AlP (zinc blende): setting the density by changing the share of Al replaced by Ga

This search looks for the share of Al replaced by Ga at which the density of AlP (zinc blende) comes to 2.33 g/cm³, within 0.09 g/cm³. Each run uses PBEsol in the unnamed code. Only the values 0, 25, 50, 75 and 100 % can be sampled in the calculations.

We start at 25 %. The result is 2.80 g/cm³. Too high so far. To find the direction, a second run is made at 75 %, giving 3.70 g/cm³. The last step went the wrong way. The next run is at 0 %, on the other side, and gives 2.35 g/cm³. With 2.35 g/cm³ at 0 %, the target of 2.33 g/cm³ is met. In total, three runs were made.